Among 12 crystals that contain gallium, a crystal with a formation energy of -0.6433 eV/atom is sought, with a tolerance of 0.0400 eV/atom. Each candidate is calculated in turn, using LDA in VASP. The candidates and their known mean atomic masses are listed below.

| candidate | structure | mean atomic mass (u) |
|---|---|---|
| AlGa3AsN3 | P3m1 | 44.1 |
| GaTe | P6_3/mmc | 98.7 |
| GaInSbAs | P3m1 | 95.3 |
| ZrGaIr4 | F-43m | 155.0 |
| Ga7AsP6 | R3m | 53.5 |
| Y2AlGa2N5 | R3m | 41.4 |
| AlGa2InAs4 | Cm | 72.6 |
| Ga4InN5 | R3m | 46.4 |
| Al4GaAs5 | Imm2 | 55.2 |
| Sc2GaPO7 | Cm | 27.5 |
| YScGa10Ni2 | Pmmm | 67.7 |
| GaB2PN2 | I-4m2 | 25.1 |

The choice of candidates rests on earlier results for crystals that contain gallium. In these, the formation energy is mostly higher where the mean atomic mass is higher.

The first calculation is for YScGa10Ni2. It yields a formation energy of -0.5137 eV/atom. Since the result is too high, Al4GaAs5 is chosen next for its lower mean atomic mass of 55.2 u. It yields -0.4345 eV/atom. The rule of thumb fails for Al4GaAs5, whose result moved away from the target. The mean atomic mass does not determine everything. Since the result lies above the target, a crystal with a lower mean atomic mass is taken next: AlGa3AsN3, at 44.1 u, which gives -0.6291 eV/atom. With this result, the target of -0.6433 eV/atom is met within the tolerance. The crystal sought has thus been found.